You wanted to know what biaxial strain in the (001) plane brings the band gap of Ba3PbO (Pm-3m) to 0.548 eV, give or take 0.004 eV. I ran B3LYP calculations in VASP to find out. For the geometries, I used structures that had been relaxed with PBEsol beforehand. We can run at -2.4, -1.6, -0.8 and 0 %, but not at anything in between or beyond those.

At 0 %, the starting point, the result was 0.476 eV. The first run used a setting at one end of the range, and its result was too low. That leaves only the settings on one side, so I tried -0.8 % next, which gave 0.536 eV. Still short of the target, though heading the right way, so I pushed on to -1.6 % and got 0.549 eV. That falls within the tolerance, so no further runs were needed.